Which of the crystals that contain potassium has the wanted band gap

Which of 10 crystals that contain potassium has a band gap of 3.77 eV, within 0.20 eV? The band gap is calculated for one candidate at a time, with PBE in GPAW 26.7.0.

The formation energy of every candidate is known from earlier calculations. We list them below.

```
candidate    structure  formation energy (eV/atom)
KLaO2             R-3m                       -2.63
KCl          rock salt                       -2.00
KLaAl2Ge2         Pmm2                       -0.32
KScZr2O6        P4/mmm                       -2.87
KAgGeS3           P2_1                       -0.58
KNaPt4Se3S3         Cm                       -0.62
K2FeCuH6        P4/mmm                        0.04
KNa3O2           Pn-3m                       -1.08
K3I2Br           P-3m1                       -1.68
K2AlF5          P4/mmm                       -3.21
```

For crystals that contain potassium, earlier results link the formation energy and the band gap. A higher formation energy mostly means a smaller band gap. The choice of candidates follows this rule.

We start with KAgGeS3, which gives 1.65 eV. The result is below the target. The next choice is K3I2Br, with a lower formation energy of -1.68 eV/atom. It gives 3.80 eV. The value fits the target within the tolerance. The search ends after two runs.